Setting the volume per atom of ZnSiO3 (C2/m) by adjusting the strain along [010] under uniaxial stress

We want the strain along [010] under uniaxial stress at which ZnSiO3 (C2/m) has a volume per atom of 9.50 Å³, give or take 0.01 Å³, and find it with PET-MAD-S 1.6+D3(BJ) in UPET. Any answer must be taken from the settings that can actually be run, which are 0, +1, +2 and +3 %.

A first calculation at +1 % yields 9.38 Å³. So far the result is too low, and we know that stretching a crystal usually gives it more volume. That points to +3 % as the next setting. It gives 9.50 Å³. This meets the target of 9.50 Å³ within the tolerance, so no further runs are needed.